**Tuning the thickness of a hydrogen-capped film with (11-20) faces to reach a chosen band gap in Si3Ge (R3m)**

The goal is a band gap of 1.4 eV for Si3Ge (R3m), within 0.1 eV. We look for the thickness of a hydrogen-capped film with (11-20) faces that gives it. The runs use HSE06@PBE in GPAW. All structures had already been relaxed with r2SCAN. The values here were calculated on those structures. Nothing between the listed points is computed. The available settings are 3.9, 7.8, 11.6 and 15.5 Å.

The first run is at 11.6 Å. It gives 1.6 eV. The value is above the target. We do not yet know the direction, so the next run is at 15.5 Å. That gives 1.4 eV. This is close enough to 1.4 eV. We are done, after two runs.